The question addressed here is what biaxial strain in the (100) plane gives ZnCdW2O8 (P2) a volume per atom of 11.597 Å³, to within 0.010 Å³. Each step is a calculation with PBEsol, carried out in GPAW. The available settings are limited to -0.8, 0, +0.8 and +1.6 %.

The search begins at 0 %, which yields 11.683 Å³. The current value is too high, and stretching a crystal usually gives it more volume. The search therefore continued with -0.8 %, which produced 11.592 Å³. The setting -0.8 % gives 11.592 Å³, which is close enough to 11.597 Å³. This concludes the search, after two runs.